**Locating the biaxial strain in the (001) plane at which TiBi2S6 (Fdd2) attains a given minimum direct gap**

At which biaxial strain in the (001) plane does the minimum direct gap of TiBi2S6 (Fdd2) come to 1.08 eV, to within 0.01 eV? This question is addressed through PW91 calculations carried out in VASP 6.6.1. All calculations start from structures that had previously been relaxed with PBE. Runs are possible at -1.5, -0.75, 0, +0.75 and +1.5 % and at no other settings.

The initial run was made at 0 % and produced 1.13 eV. As the value is too high and the direction of the dependence is not yet known, a second run followed at +0.75 %, with the result 1.15 eV. On a straight-line estimate through the last two results, the target lies at about −1.87 %. The next run was therefore made at −1.5 %, the nearest possible setting, and gave 1.08 eV. This value agrees with the target of 1.08 eV within the tolerance, and the search ends here.